**Finding a given elastic constant C12 within crystals of space group I4/mmm**

Target: an elastic constant C12 of 73 GPa, within 9 GPa. Candidates: 10 crystals of space group I4/mmm. Method: SevenNet-0 in SevenNet 0.13.0, one candidate per run. The volume per atom of every candidate is known from earlier calculations:

| candidate | volume per atom (Å³) |
|---|---|
| Hf2Nb3N5 | 11.4 |
| TiAl8Co4 | 13.5 |
| Sr2Ti2P2OF2 | 16.5 |
| Fe2Ni5Ir | 11.5 |
| Mg4CuSe5 | 20.4 |
| Cd3Br4F2 | 31.4 |
| NbW2 | 16.8 |
| Ca2PdCl2O2 | 17.4 |
| Cs2Sr2BrCl5 | 38.5 |
| Ga2SeO2 | 13.6 |

Among crystals of space group I4/mmm, earlier results link a larger volume per atom to a lower elastic constant C12 in most cases. The search uses this.

For NbW2, the first candidate, the elastic constant C12 comes out as 250 GPa.

This is too high, so the next candidate has a larger volume per atom: Cs2Sr2BrCl5, at 38.5 Å³. It gives 21 GPa.

Linear estimate: a volume per atom of about 33.6 Å³. Nearest remaining candidate: Cd3Br4F2, at 31.4 Å³, giving 21 GPa.

Below the target. Next is Mg4CuSe5, whose volume per atom is smaller at 20.4 Å³, giving 40 GPa.

This is too low, so the next candidate has a smaller volume per atom: Ca2PdCl2O2, at 17.4 Å³. It gives 70 GPa.

This crystal is the one sought, and the search ends.